For ZrHfTiSiO8 (I-4m2), we vary the biaxial strain in the (110) plane and calculate the effective hole mass with PBE in VASP until it meets 4.8 mₑ, within 0.1 mₑ. For this question, the workflow performs runs at -1, 0, +1 and +2 % and at no intermediate setting.

At 0 %, the first calculation yields 4.5 mₑ.

This is too low, and one run does not show which way to move, so the second run goes to −1 %. It gives 4.7 mₑ. That is within the tolerance, which ends the search after two runs.